A search for a target pressure of ZnS (rock salt) by adjusting the volume per atom

Using r2SCAN in VASP, we search for the volume per atom that gives ZnS (rock salt) a pressure of 3.3 GPa, within 0.5 GPa. The choice is limited to 13.62, 14.268, 14.712, 14.917, 15.565, 15.728, 16.213, 16.634, 16.7 and 17.187 Å³, because runs were possible only at these settings.

The search begins at 14.268 Å³, and the result there is 16.6 GPa. Up to this point the value was too high. It is known that a smaller volume means a higher pressure, so the search moved to 15.565 Å³ and obtained 4.7 GPa. A straight line through the last two runs reaches the target at about 15.718 Å³. The nearest available setting is 15.728 Å³, which gives 3.4 GPa. This meets the target within the tolerance, which ended the search.